From 8 films that contain aluminium, a crystal is to be identified whose electron affinity is 4.518 eV, within 0.070 eV. The electron affinity is obtained one candidate at a time from PBE calculations in SIESTA. The structures entering these calculations were taken from an earlier relaxation with r2SCAN. Earlier calculations give the following values of band gap for the candidates.

| candidate | crystal structure | film | band gap (eV) |
|---|---|---|---|
| Al4GaSb4As(010) | Cm | 4.3 Å | 1.56 |
| AlAs(110) | zinc blende | 6.0 Å | 0.36 |
| LaScAl2O6(100) | Imm2 | 8.0 Å | 3.06 |
| AlGaO3(010) | Cc | 11.2 Å | 3.10 |
| AlBN2(010) | Cm | 6.7 Å | 2.09 |
| AlGaIn4As6(010) | Cm | 12.6 Å | 0.83 |
| AlInP2(11-20) | R3m | 9.9 Å | 1.10 |
| Al2AsP(110) | Pmn2_1 | 3.4 Å | 2.67 |

The choice is guided by earlier results for films that contain aluminium: where the band gap is larger, the electron affinity mostly takes a smaller value.

The first crystal calculated is Al2AsP(110), with a result of 2.899 eV. To raise the result, the search moves to a smaller band gap: AlAs(110), with 0.36 eV, gives 4.878 eV. The last two results suggest, by a linear estimate, a band gap of about 0.78 eV. AlGaIn4As6(010) is closest among those left, at 0.83 eV. It yields 3.931 eV. The search therefore ends without a match. On the evidence of the results so far and the rule that guided the search, the wanted crystal should have a band gap between 0.36 eV and 0.83 eV, yet none of the untried candidates falls within that interval. The closest value obtained was that of AlAs(110), at 4.878 eV.